# Which share of Sc replaced by Zr brings ScN (rock salt) to the target density of states near the Fermi level?

Here we search for the share of Sc replaced by Zr at which the density of states near the Fermi level of ScN (rock salt) equals 0.220 states/eV per atom to within 0.010 states/eV per atom, using PBE in VASP. The workflow supports runs at 12.5, 50, 75 and 100 % and at no other settings.

Our first run is at 75 % and gives 0.304 states/eV per atom.

We are above the target but do not yet know which way to go, so we also run at 50 %. That gives 0.223 states/eV per atom. That falls within the tolerance, which finishes the search after two runs.